Target: a band gap of 1.615 eV, within 0.060 eV. The candidates are 10 crystals that contain cadmium. Their band gap is calculated one by one with HSEsol in VASP. Relaxation of the structures was done first, with r2SCAN. The mean atomic mass of every candidate is already known. It is listed below.

| candidate | mean atomic mass (u) |
|---|---|
| MgCdGe2As4 (I-4) | 72.7 |
| MgCdSe2 (R-3m) | 73.7 |
| Cd5Te4S (R3m) | 110.5 |
| MgCd2Se3 (Cmc2_1) | 81.0 |
| Cd3As2 (Pn-3m) | 97.4 |
| Zn2CdHg3Te6 (Cm) | 134.2 |
| Cd2SnPb2Se5 (R3m) | 115.3 |
| Cd8TeSe7 (C2/m) | 98.7 |
| CdPb3Te4 (Imma) | 155.6 |
| CdGeP2 (I-42d) | 61.7 |

Among crystals that contain cadmium, a higher mean atomic mass mostly goes with a smaller band gap. Earlier results show this. The choice of candidate follows from it. The opening candidate is Cd3As2, with a result of 0.000 eV. This lies below the target. The search moves to a lower mean atomic mass. The candidate is MgCdGe2As4 (72.7 u), and it gives 0.977 eV. The value falls short. A lower mean atomic mass should help. CdGeP2 has 61.7 u and gives 1.601 eV. That is the crystal looked for. No further candidates are needed.